### Matching a desired substitution energy within a set of iron-doped crystals that contain silicon

Which of 12 iron-doped crystals that contain silicon reaches a substitution energy of 0.24 eV, within 0.04 eV? To answer this, I computed the substitution energy of one candidate at a time with MACE-MPA-0 in MACE. Table 1 lists the distance to the site's neighbours of each candidate, taken from earlier calculations.

| candidate | crystal structure | defect | mean distance to neighbours (Å) |
|---|---|---|---|
| V3Si | Pm-3n | Fe-doped, cell of 32 atoms | 2.695 |
| MoSiC2 | P3m1 | Fe-doped, cell of 32 atoms | 1.865 |
| Ni4Pt4Si5Ge3 | Pm | Fe-doped, cell of 32 atoms | 2.571 |
| WSi2 | I4/mmm | Fe-doped, cell of 27 atoms | 2.596 |
| NiPdPt2Si4 | Pm | Fe-doped, cell of 32 atoms | 2.569 |
| CoNiPt2Si4 | Pm | Fe-doped, cell of 32 atoms | 2.524 |
| Co3IrSi4 | R3 | Fe-doped, cell of 32 atoms | 2.535 |
| CoNi2Si6 | Immm | Fe-doped, cell of 36 atoms | 2.324 |
| Ni3PdSi4 | Pm | Fe-doped, cell of 32 atoms | 2.515 |
| ZrNi2Si2 | I4/mmm | Fe-doped, cell of 25 atoms | 2.238 |
| TiCoSi | P-62m | Fe-doped, cell of 27 atoms | 2.635 |
| PdPtSi | half-Heusler | Fe-doped, cell of 24 atoms | 2.394 |

Within iron-doped crystals that contain silicon, earlier calculations show that the substitution energy mostly moves against the distance to the site's neighbours, such that a larger distance to the site's neighbours means a lower substitution energy. The search followed this trend.

The first candidate was Fe-doped ZrNi2Si2, for which I obtained a substitution energy of 0.42 eV.

This is too high, so I turned to a crystal with a larger distance to the site's neighbours: Fe-doped CoNi2Si6, whose distance to the site's neighbours is 2.324 Å. It gave 0.54 eV.

For Fe-doped CoNi2Si6 the value moved away from the target rather than toward it. The distance to the site's neighbours therefore does not account for everything, but I kept using it as a guide. Since the result is above the target, the next candidate was Fe-doped Ni3PdSi4, with a larger distance to the site's neighbours of 2.515 Å. This gave 0.26 eV.

This crystal is therefore the one I was looking for.